This section describes a search among 8 crystals of space group P-4m2 for one whose isotopically pure lattice thermal conductivity at 300 K equals 34 W/(m K), within 2 W/(m K). Each candidate is calculated individually with PBEsol in VASP 6.6.1. Values of the transverse speed of sound from earlier calculations are available for each candidate and are shown in the table below.

```
candidate	transverse speed of sound (km/s)
InAlSb2	2.208
Si7Ge	4.699
Al3InSb2As2	2.603
Be4Te3Se	2.939
HgCdTe2	1.407
ScAl2Ga3N6	4.079
Ga2SbP	2.777
GaAlSb2	2.479
```

Earlier results for crystals of space group P-4m2 show that those with a higher transverse speed of sound mostly have a higher isotopically pure lattice thermal conductivity at 300 K. This relation is used to guide the choice of candidates. The search begins with InAlSb2. Its isotopically pure lattice thermal conductivity at 300 K is calculated to be 13 W/(m K). Being below the target, this result points to a crystal with a higher transverse speed of sound. Be4Te3Se, whose transverse speed of sound is 2.939 km/s, gives 66 W/(m K). On a linear estimate from the last two results, the target corresponds to a transverse speed of sound of about 2.498 km/s. The candidate nearest to this is GaAlSb2, at 2.479 km/s, and the calculation gives 34 W/(m K). With this result the search is complete after three runs. The crystal matches 34 W/(m K) within the tolerance.